### Picking a crystal from crystals that contain lanthanum to match a set mean nearest-neighbour distance

Question: which of these 11 crystals that contain lanthanum reaches a mean nearest-neighbour distance of 2.076 Å, within 0.030 Å? I answer it by calculating candidates one by one with PBEsol in VASP.

Known in advance is the mean atomic mass of each candidate, as follows.

<table>
<tr><th>candidate</th><th>structure</th><th>mean atomic mass (u)</th></tr>
<tr><td>La2Y2N3F3</td><td>Pm</td><td>55.46</td></tr>
<tr><td>LaCoAs3</td><td>C2/m</td><td>84.52</td></tr>
<tr><td>Cs2NaLaBr4Cl2</td><td>I4/mmm</td><td>81.82</td></tr>
<tr><td>La2O3</td><td>Ia-3</td><td>65.16</td></tr>
<tr><td>LaScIn2O6</td><td>R32</td><td>50.95</td></tr>
<tr><td>LaYO3</td><td>P-3m1</td><td>55.16</td></tr>
<tr><td>KLaSn2Se6</td><td>P4/mmm</td><td>88.93</td></tr>
<tr><td>La2YAl3O9</td><td>Cmmm</td><td>39.44</td></tr>
<tr><td>LaScFeBiO6</td><td>R3</td><td>54.47</td></tr>
<tr><td>LaGaInCo</td><td>Cmmm</td><td>95.60</td></tr>
<tr><td>LaNbSe4</td><td>P-4m2</td><td>91.28</td></tr>
</table>

Earlier results for crystals that contain lanthanum show that those with a higher mean atomic mass mostly have a larger mean nearest-neighbour distance. I use this to choose the next candidate. The first candidate is LaGaInCo. Its mean nearest-neighbour distance is 2.628 Å. The value is too high, so the next candidate is La2O3, with a lower mean atomic mass of 65.16 u. It yields 2.397 Å. Too high. I move to a lower mean atomic mass and choose LaScIn2O6 (50.95 u), which gives 2.093 Å. This is the crystal I was looking for, found after three runs.